Aim of this experiment: find the pressure that brings the density of AgSn2 (P6/mmm) to 8.10 g/cm³ (tolerance 0.05 g/cm³). Method: PBE, as implemented in VASP 6.6.1. No settings other than 0, 2, 4 and 6 GPa can be used for a run.

Run 1 is made at 0 GPa. Result: 7.68 g/cm³. Known from physics: pressure raises the density. With the current value too low, the search moves to 2 GPa and obtains 7.96 g/cm³.

Right direction, not far enough. A run at 4 GPa gives 8.20 g/cm³. Result of the search: no setting found. Neighbouring settings 2 GPa and 4 GPa give values on either side of the target of 8.10 g/cm³, and both are outside the tolerance. Closest setting: 4 GPa, at 8.20 g/cm³. Linear estimate for the target: about 3.2 GPa.